Which of the crystals that contain sulfur has the effective electron mass we want

Out of 10 crystals that contain sulfur, which one has an effective electron mass of 0.83 mₑ, within 0.01 mₑ? We calculate effective electron mass one candidate at a time with GFN1-xTB in tblite 0.8.0.

Earlier calculations give us the minimum direct gap for each candidate, listed here:

```
candidate	minimum direct gap (eV)
W2Mo2Se5S3 (Pm)	1.483
W4SeS7 (Cm)	1.905
W3MoSe4S4 (P3m1)	0.988
WSeS (P6_3mc)	2.082
W3MoS8 (P-6m2)	1.075
WMoSe2S2 (P-6m2)	1.420
W2Mo2TeS7 (P3m1)	0.724
WMo3TeS7 (P3m1)	1.073
W3MoSe2S6 (Imm2)	1.152
W2Mo2SeS7 (P3m1)	1.273
```

So to pick the next candidate, we lean on what earlier results show for crystals that contain sulfur: those with a larger minimum direct gap mostly have a smaller effective electron mass. First up is WMoSe2S2: 0.59 mₑ. Since the result is below the target, we pick W3MoSe4S4 with its smaller minimum direct gap of 0.988 eV. That gives 1.01 mₑ. A straight line through the last two results puts the target at a minimum direct gap of about 1.173 eV. The closest remaining candidate is W3MoSe2S6, at 1.152 eV, and it gives 0.79 mₑ. From a straight line through the last two results, the target sits at about 1.122 eV in minimum direct gap. Nearest of the remaining candidates is W3MoS8 (P-6m2) (1.075 eV), which gives 0.89 mₑ. Think of it as a window on minimum direct gap, from 1.075 eV up to 1.152 eV. The results so far, together with the rule behind the search, say the crystal for 0.83 mₑ belongs in there. No candidate we still have untried is inside the window. W3MoSe2S6 is the closest, with 0.79 mₑ.